Target: a density of states near the Fermi level of 0.339 states/eV per atom for VW2Si6 (C2/m), to within 0.004 states/eV per atom. Variable: share of Si replaced by Ge. Calculations: PBE, CP2K 2026.2. Calculations are available only at 0, 33.3, 50, 83.3 and 100 %.

An initial calculation at 33.3 % gives 0.299 states/eV per atom.

Below target, direction unknown. A second run at 83.3 % gives 0.340 states/eV per atom.

The run at 83.3 % gives 0.340 states/eV per atom, which is within tolerance. The search is complete.